The band gap of crystals that contain selenium and the search for a prescribed value

One of 9 crystals that contain selenium with a band gap of 0.70 eV, within a tolerance of 0.08 eV, is sought. The candidates are calculated in turn with GAM, using VASP. Relaxation of the crystal structures had been carried out with r2SCAN+rVV10 before the present calculations were made.

Values of the mean atomic mass, known beforehand for every candidate, are collected in the following table.

\begin{tabular}{lr}
\hline
candidate & mean atomic mass (u) \\
\hline
Ge2SeS (Pmc2\_1) & 64.1 \\
WMo2Te2Se2S2 (P3m1) & 94.8 \\
Se2C (CdI2 type) & 56.7 \\
Pb2SeS (P4mm) & 131.4 \\
Sn2SeS (Pmc2\_1) & 87.1 \\
Se2C (rutile) & 56.7 \\
Se2C (Pbcn) & 56.7 \\
SnSe (Pnma) & 98.8 \\
Se2C (P4\_2/mnm) & 56.7 \\
\hline
\end{tabular}

Among crystals that contain selenium, earlier results indicate that the band gap is mostly smaller where the mean atomic mass is higher. The candidates are selected with this in mind.

A value of 1.95 eV results for Se2C (Pbcn), the first candidate. A crystal with a higher mean atomic mass is needed because the last value is too high. The choice falls on SnSe (mean atomic mass 98.8 u), which gives 0.69 eV. This crystal is therefore the one that was sought, and the search ends.